# Strain along [001] under uniaxial stress needed for a chosen minimum direct gap in Al5AsP4 (I-4)

At which strain along [001] under uniaxial stress does the minimum direct gap of Al5AsP4 (I-4) reach 2.46 eV, within 0.01 eV? Calculations with r2SCAN in GPAW 26.7.0 are used to find out. Runs can be done only at -2.4, -1.2, 0, +1.2 and +2.4 %, and at no other settings.

The search opens with a run at +2.4 %. The result is 2.17 eV. Run one used an extreme setting, and its value was too low. That leaves settings on one side only, and +1.2 % comes next, giving 2.24 eV. Drawing a straight line through the last two results puts the target near -2.6 %. We run the nearest available setting, -2.4 %, and get 2.46 eV. That is within tolerance of the target, so the search stops here after three runs.